Using PBE in CP2K 2026.2, we searched for the biaxial strain in the (11-20) plane at which Al2Cu (CdI2 type) has a density of 4.331 g/cm³, within 0.010 g/cm³. Only 0, +1.5, +3 and +4.5 % are available as settings for the runs.

A first calculation at 0 % yields 4.397 g/cm³.

The current result is too high. Because stretching a crystal usually lowers its density, the search moved to +1.5 %, which gave 4.325 g/cm³.

This is within the tolerance, and the search ends.

By interpolation, the value would be exactly 4.331 g/cm³ at about +1.37 %.